Dependence of the band gap of TiSi2O6 (C222) on biaxial strain in the (100) plane

The aim is to find the biaxial strain in the (100) plane at which the band gap of TiSi2O6 (C222) reaches 4.28 eV, within 0.01 eV. Calculations with PBEsol in GPAW are used to answer this. Runs can be carried out at -2.25, -1.5, -0.75 and 0 %, and at no other settings.

At -2.25 %, the initial calculation yields 4.35 eV. Because the opening run at the extreme end of the range already produced a value above the target, the search could move in one direction only. At -1.5 % the result was 4.32 eV. Drawing a straight line through the two most recent results puts the target near -0.50 %. The closest setting that can be used, -0.75 %, yields 4.28 eV. In total three runs were needed, as this result falls within the tolerance.